Which of 11 crystals of space group Cm has a minimum optical phonon frequency of 85.34 cm⁻¹, within 4.00 cm⁻¹? I calculated the minimum optical phonon frequency for one candidate at a time, using PET-OMat-S in UPET 0.3.1. For each candidate, the bulk modulus is known from previous calculations:

```
candidate,bulk modulus (GPa)
ZnCd2HgSe4,45.66
ZrHf2Ti2N5,255.36
TiTa3Nb2C3,212.43
Ga6AsN5,129.02
WMoAs2P2,156.23
In5As3P2,51.91
Sr3Zr3Co2Ni2,39.73
GeSn6C,41.62
Zn3HgSe2S2,56.06
In4AsP3,54.53
GaIn2As2N,67.90
```

Among crystals of space group Cm, a higher bulk modulus has mostly gone with a higher minimum optical phonon frequency in earlier results. That guided the choice here.

The search begins with In5As3P2, whose minimum optical phonon frequency is 48.92 cm⁻¹. Since the value is too low, the next choice is Ga6AsN5, whose bulk modulus is higher at 129.02 GPa. The result is 72.86 cm⁻¹. A straight line through the last two results puts the target at a bulk modulus of about 169.22 GPa. Of those left, WMoAs2P2 comes nearest (156.23 GPa), and it gives 137.35 cm⁻¹. The search is finished without a match. Going by the results so far and the rule that guided the search, the bulk modulus of the wanted crystal should lie between 129.02 GPa and 156.23 GPa, and none of the untried candidates lies in that range. The closest result was that of Ga6AsN5, at 72.86 cm⁻¹. This took three runs in total.